The shear strain between [001] and [110] at which TiN (rock salt) reaches a target Fermi velocity

For TiN (rock salt), we search for the shear strain between [001] and [110] that gives a Fermi velocity of 6.994 ×10⁵ m/s within 0.004 ×10⁵ m/s. The calculations use LDA (VWN) in FLEUR MaX-R8.1. For the structures, we rely on a prior relaxation with PBE. Calculations are possible at 0, +1.5, +3 and +4.5 % and at no intermediate or further settings.

The search begins at 0 %, where the result is 7.024 ×10⁵ m/s. A first result above the target at the outermost setting leaves only one direction open. The search therefore turns to +3 % and finds 6.967 ×10⁵ m/s. From a linear estimate through the last two runs, the target lies at about +1.6 %. The closest setting we can use is +1.5 %, which gives 6.997 ×10⁵ m/s. This lies within the tolerance of the target, so the search ends.